# TiAlCoPt (Pmmm): choice of biaxial strain in the (001) plane for a target mean nearest-neighbour distance

This entry looks for the biaxial strain in the (001) plane at which TiAlCoPt (Pmmm) has a mean nearest-neighbour distance of 2.5633 Å, within 0.0030 Å. The runs use PBE in GPAW 26.7.0. Only -2.4, -1.6, -0.8 and 0 % can be used as settings.

Starting at 0 % gives a value of 2.6269 Å. The value so far is too high. It is known that stretching a crystal usually moves its atoms apart. The next setting is therefore -0.8 %. It gives 2.6058 Å.

The last two points, joined by a straight line, meet the target at about -2.41 %. The closest setting on offer is -2.4 %. There the value is 2.5638 Å. That is within the allowed distance from 2.5633 Å. The search is complete.

All runs described above are listed below in the order they were made.

```
strain (%),mean nearest-neighbour distance (Å)
0,2.6269
-0.8,2.6058
-2.4,2.5638
```